Here the search runs over crystals, not settings: 12 crystals of space group P4/mmm that contain oxygen, each calculated in turn with SCAN in VASP, until one has a density of 5.80 g/cm³ within 0.10 g/cm³.

This table lists the known mean atomic mass of each candidate.

| candidate | mean atomic mass (u) |
|---|---|
| Ba2ZrPbO6 | 67 |
| Ba2ZrTiO6 | 51 |
| BaHf2PbO6 | 80 |
| CaZr2PbO6 | 53 |
| Ba2HfReO6 | 74 |
| Ba2TiPbO6 | 63 |
| Ba2ScNbO6 | 51 |
| Sr2TiSnO6 | 44 |
| SrNb2PbO6 | 58 |
| ZrPbSeO2 | 82 |
| CaZrAl2O6 | 28 |
| BaZrAl2O6 | 38 |

Earlier results for crystals of space group P4/mmm that contain oxygen show that those with a higher mean atomic mass mostly have a higher density. We use this to guide the choice.

1. The first candidate is Ba2ZrPbO6, with a density of 7.29 g/cm³.
2. Since the value is too high, the next candidate has a lower mean atomic mass: Ba2ZrTiO6 with 51 u, giving 6.16 g/cm³.
3. Draw a straight line through the last two results: it reaches the target at a mean atomic mass of about 46 u. Among those left, Sr2TiSnO6 with 44 u is nearest. Its result is 5.74 g/cm³.

This is the crystal we were looking for.